Using r2SCAN in GPAW 26.7.0, we work through 8 crystals of space group Cm that contain oxygen, one at a time, in search of a minimum direct gap of 2.3 eV within 0.1 eV. A relaxation with rev-vdW-DF2 provides the crystal structures used here.

For all candidates, the mean atomic mass is known in advance, as the following table shows.

| candidate | mean atomic mass (u) |
|---|---|
| ZnGeSn2O4 | 54.93 |
| WMo3O12 | 41.48 |
| CdGeSn2O4 | 60.81 |
| MgGeO2 | 32.23 |
| CdSn3O4 | 66.57 |
| GeSn3O4 | 61.59 |
| MgGeSn2O4 | 49.79 |
| ZnGeO2 | 42.50 |

Among crystals of space group Cm that contain oxygen, a higher mean atomic mass mostly goes with a smaller minimum direct gap, according to earlier results. The search uses this to pick the next candidate. We calculate CdSn3O4 first and obtain 1.2 eV. This is too low, so we turn to a crystal with a lower mean atomic mass: MgGeSn2O4, with 49.79 u, which gives 1.4 eV. The value falls short of the target, so we move to MgGeO2, whose mean atomic mass of 32.23 u is lower. It gives 2.3 eV. This crystal meets the target of 2.3 eV, and the search stops.